At what biaxial strain in the (001) plane does the minimum direct gap of SnSiO4 (P2_1/c) reach 2.372 eV within 0.030 eV? Runs with PBEsol in VASP settle this. Calculations are available only at -2.4, -1.2, 0, +1.2 and +2.4 %, so the answer must be chosen from these settings.

At 0 %, the starting point, the result is 2.067 eV. The result lies below the target, but one run cannot tell which way the setting should move. A run at +1.2 % gives 1.935 eV. The last two points, joined by a straight line, meet the target at roughly -2.8 %. The closest available setting is -2.4 %, with a result of 2.351 eV. This meets the target of 2.372 eV within the tolerance, and no further runs are needed.